Screening crystals that contain phosphorus for a target Debye temperature

One of 15 crystals that contain phosphorus is wanted with a Debye temperature of 385.3 K, within 9.0 K. Candidates are calculated one at a time with PET-MAD-S 1.6, using UPET. The table below gathers the mean nearest-neighbour distance of each candidate, taken from earlier calculations.

| candidate | mean nearest-neighbour distance (Å) |
|---|---|
| CdSnP2 (I-42d) | 2.5383 |
| AlIn2P3 (I-4m2) | 2.4688 |
| TaNbP4 (Cm) | 2.4542 |
| Al5Ga2As5P2 (R3m) | 2.4212 |
| Nb4P4Se3S (C2) | 2.5078 |
| AlGaIn4P6 (Cm) | 2.4682 |
| HgPdP4 (Pc) | 2.2865 |
| Al2AsP (C2) | 2.4005 |
| AlIn2SbP2 (I-4m2) | 2.5331 |
| TaP (I4_1md) | 2.5258 |
| Ga5P4N (Imm2) | 2.2035 |
| AlGa3P4 (P-4m2) | 2.3617 |
| Ga2BP3 (Cmc2_1) | 2.1067 |
| Si5GeP8 (Cc) | 2.2412 |
| GaIn2P3 (I-4m2) | 2.4696 |

Earlier results for crystals that contain phosphorus offer a useful guide: among them, a larger mean nearest-neighbour distance mostly goes with a lower Debye temperature. That pattern shapes the choice of which candidate to try.

For TaNbP4, the first crystal tried, the result is 479.5 K. Being too high, the result points towards a larger mean nearest-neighbour distance, so CdSnP2 is tried next. Its mean nearest-neighbour distance is 2.5383 Å, and it yields 264.6 K. A linear estimate places the target at a mean nearest-neighbour distance of around 2.4911 Å, so the next candidate is Nb4P4Se3S, whose mean nearest-neighbour distance is 2.5078 Å. It gives 423.0 K. On a linear estimate from the last two results, the target lies at a mean nearest-neighbour distance near 2.5151 Å. TaP, with 2.5258 Å, is the closest of the remaining crystals and gives 391.2 K. With that, the target of 385.3 K is met within the tolerance, and the search has found its crystal after four runs.